At which biaxial strain in the (0001) plane does the in-plane stress of NbWTeS3 (P3m1) reach -3.172 GPa, within 0.500 GPa? We answer this with PBE+D3(BJ) calculations in VASP. Only the settings -3, -1.5, +1.5 and +3 % are available for runs.

The search begins at +1.5 %, which gives 0.390 GPa. The current value is too high. Since more stretching needs more tensile stress, we choose -1.5 %, and the result is -2.880 GPa. The result is within the tolerance, so no more runs are needed. The search took two runs.